Which of the crystals of space group R-3m has the wanted density

Calculations with MACE-MPA-0 in MACE 0.3.16 are used to search 14 crystals of space group R-3m. The target is a density of 5.0 g/cm³, with a tolerance of 0.3 g/cm³. One candidate is calculated at a time.

We already know the mean atomic mass of all candidates. It is listed below.

| candidate | mean atomic mass (u) |
|---|---|
| ZnPb6S7 | 109.5 |
| NaInSe2 | 73.9 |
| Na2Li2SO | 18.0 |
| Ta5Al2C3 | 99.5 |
| Zn2Al3GaO8 | 29.2 |
| Sc5Al2N7 | 26.9 |
| NaLi6BiO6 | 26.4 |
| MgCu4O5 | 35.8 |
| TaWB2 | 96.6 |
| MnFe | 55.4 |
| CaHfAs2 | 92.1 |
| TaW2B6 | 68.2 |
| Ti3Nb2N5 | 39.9 |
| NbAlN2 | 37.0 |

The choice is guided by a trend. For crystals of space group R-3m, those with a higher mean atomic mass mostly show a higher density. A first calculation, for Na2Li2SO, gives a density of 1.8 g/cm³. The result lies below the target. We therefore turn to a crystal with a higher mean atomic mass: Ti3Nb2N5, at 39.9 u. Its value is 6.6 g/cm³. On a linear estimate, the target corresponds to a mean atomic mass of about 32.6 u. The nearest remaining candidate is MgCu4O5, with a mean atomic mass of 35.8 u. It yields 6.2 g/cm³. The result lies above the target. We therefore turn to a crystal with a lower mean atomic mass: NaLi6BiO6, at 26.4 u. Its value is 4.0 g/cm³. A linear estimate from the last two results points to a mean atomic mass near 30.7 u. The closest candidate left is Zn2Al3GaO8, with 29.2 u. Its value is 4.8 g/cm³. With this result the target is met. The search ends here.